At what biaxial strain in the (001) plane does MgTi2O4 (spinel) reach a volume per atom of 11.004 Å³, to within 0.010 Å³? I run PET-OMat-S calculations in UPET to answer that. I can run the calculations at -2.4, -1.6, -0.8 and 0 % and at no other settings.

My first run is at 0 %. It gives 11.166 Å³. The value so far is too high. Since stretching a crystal usually gives it more volume, I move to −0.8 %, which gives 11.091 Å³. From the last two runs, a linear estimate gives about −1.73 %. The nearest available setting is −1.6 %, and there I get 11.009 Å³. That is within the tolerance, and the search stops here.